# Target elastic constant C12 within a set of crystals that contain selenium

Goal: find which of 11 crystals that contain selenium has an elastic constant C12 of 15 GPa, within 2 GPa. Candidates are calculated one at a time with PBEsol in VASP. The table lists the volume per atom of each candidate as obtained in earlier calculations.

| candidate | volume per atom (Å³) |
|---|---|
| ZnCd2Se3 (I-4m2) | 26.185 |
| MgZn2Te2Se (I-4m2) | 27.668 |
| ZnCu2SiSe4 (I-42m) | 20.814 |
| CoSe2 (Pa-3) | 15.687 |
| Cs4TiSe4 (P-43m) | 39.437 |
| RbScSe2 (R-3m) | 26.694 |
| InTlSe2 (I4/mcm) | 27.172 |
| Cs2TiAg2Se4 (P4_2/mcm) | 29.301 |
| Rb2ScInSe4 (I-42m) | 29.344 |
| CdCuAgSiSe4 (I-4) | 23.433 |
| Be2Cd2TeSe3 (P3m1) | 23.686 |

Earlier results for crystals that contain selenium show that those with a larger volume per atom mostly have a lower elastic constant C12. This guides the choice.

Cs4TiSe4 comes first and gives 7 GPa. This is too low, so next is a crystal with a smaller volume per atom: Rb2ScInSe4, with 29.344 Å³. It gives 9 GPa. The result is below the target, so the next candidate has a smaller volume per atom. MgZn2Te2Se, at 27.668 Å³, gives 24 GPa. Linear estimate from the last two results: volume per atom about 28.674 Å³. Nearest remaining: Cs2TiAg2Se4, with 29.301 Å³, giving 14 GPa. This crystal fits the target within tolerance, so the search stops here.